Task: find the biaxial strain in the (001) plane at which the volume per atom of HfTaC2 (Cm) reaches 11.290 Å³, within 0.030 Å³. Each trial is a PBE calculation in VASP 6.6.1. Keep in mind that calculations are possible at -3, -2, -1 and 0 % only.

At 0 %, the first run gives 11.806 Å³. So far the result is too high, and it is known that stretching a crystal usually gives it more volume. The search therefore continues with −1 % and obtains 11.628 Å³. Drawing a straight line through the last two results gives an estimate of about −2.9 %. We run at −3 %, the nearest available setting, and get 11.282 Å³. That is close enough to 11.290 Å³ to lie within the tolerance, so the search stops after three runs.